Picking a crystal by its band gap from among crystals of two elements

My aim was a crystal with a band gap of 6.637 eV, within 0.300 eV, chosen from 14 crystals of two elements. I calculated each candidate's band gap in turn with DD-r2SCANH in VASP. Before these calculations, I had relaxed the crystal structures with r2SCAN.

The mean atomic mass is already known for all candidates, as listed here:

| candidate | mean atomic mass (u) |
|---|---|
| GeO2 (P3_221) | 34.9 |
| BaO2 (Pa-3) | 56.4 |
| BeSe (zinc blende) | 44.0 |
| Ta2O5 (Pmmn) | 63.1 |
| Ga2O3 (R-3c) | 37.5 |
| Al2O3 (Cmc2_1) | 20.4 |
| CaF2 (fluorite) | 26.0 |
| MgO2 (Pa-3) | 18.8 |
| SiO2 (P3_221) | 20.0 |
| Si3N4 (P6_3/m) | 20.0 |
| TiO2 (Fd-3m) | 26.6 |
| Y2O3 (P-3m1) | 45.2 |
| BAs (zinc blende) | 42.9 |
| BaO (NiAs type) | 76.7 |

For crystals of two elements, earlier results show a clear tendency: a higher mean atomic mass mostly comes with a smaller band gap. I let this guide the choice.

The search opens with BaO2, whose band gap turns out to be 5.711 eV. The value is too low, so the next candidate has a lower mean atomic mass: Y2O3, at 45.2 u, giving 6.788 eV. So this is the crystal the search was meant to find.